The question is which of 8 crystals of space group Imm2 has a minimum direct gap of 1.8 eV, within 0.1 eV. The minimum direct gap is calculated with LMBJ in VASP, one candidate at a time. Structural relaxation had been carried out separately, with r2SCAN. The candidates and their known mean atomic mass are these:

| candidate | mean atomic mass (u) |
|---|---|
| AlGaInP3 | 51 |
| Al3Sb2As | 67 |
| AlGaInSb3 | 96 |
| AlGaInAs3 | 73 |
| AlGa2Sb2As | 81 |
| AlGa2AsP2 | 51 |
| Ga3Sb2As | 88 |
| In3Sb2As | 110 |

Among crystals of space group Imm2, a higher mean atomic mass has mostly come with a smaller minimum direct gap in earlier results, which guides the selection. The calculation for In3Sb2As, taken first, yields 0.2 eV. The result is too low, which points to a lower mean atomic mass. The next candidate is therefore Al3Sb2As, with a mean atomic mass of 67 u, and it gives 1.7 eV. The crystal sought is thus found, its value meeting the target of 1.8 eV within the tolerance.